**Screening crystals of four elements for a target value of the band gap**

Among 11 crystals of four elements, one is sought whose band gap equals 1.0 eV within 0.2 eV. The candidates are calculated one after the other with MS-PBEl in VASP. All calculations use crystal structures that had previously been relaxed with HSE06.

Already known for all candidates is the mean atomic mass, listed in the table below.

\begin{tabular}{lr}
\hline
candidate & mean atomic mass (u) \\
\hline
Zn4BeTe2Se3 (Imm2) & 76.26 \\
CuAg5As2S8 (C2) & 63.08 \\
CdAg2SiTe4 (I-42m) & 108.33 \\
La2ScInO6 (R-3) & 53.36 \\
AlGaInSb3 (Cm) & 96.13 \\
La2InFeO6 (R-3) & 54.45 \\
La2AlInO6 (R-3) & 51.56 \\
La2TiInO6 (R-3) & 53.65 \\
CdHgC2N4 (P-3m1) & 49.13 \\
BaSrNi2O4 (Amm2) & 50.79 \\
La2ScInO6 (P2\_1/c) & 53.36 \\
\hline
\end{tabular}

Among crystals of four elements, the band gap has in earlier results mostly fallen as the mean atomic mass rises, and the search is guided accordingly. Starting with La2TiInO6, the calculated band gap is 0.7 eV. To raise the result, the search moves to a lower mean atomic mass: BaSrNi2O4, with 50.79 u, gives 1.0 eV. The result matches the target of 1.0 eV within the tolerance, so this crystal is the one looked for, found after two runs.